# Finding the strain along [0001] under uniaxial stress at which NiCu4 (R-3m) reaches a target uniaxial stress

The task is to find the strain along [0001] under uniaxial stress at which NiCu4 (R-3m) has a uniaxial stress of 3.3 GPa, to within 0.7 GPa. Calculations with PBEsol, performed in SIESTA, provide the answer. The setup permits calculations at -2.4, -1.2, +1.2 and +2.4 %, and no other values can be chosen.

The run at -2.4 % serves as a starting point and gives -7.1 GPa.
The value obtained so far is too low. Since more stretching needs more tensile stress, the next run uses -1.2 %, which gives -3.5 GPa.
A straight line through the last two runs reaches the target at about +1.1 %. The nearest available setting is +1.2 %, which gives 3.6 GPa.
Since this is within the tolerance, the search is complete.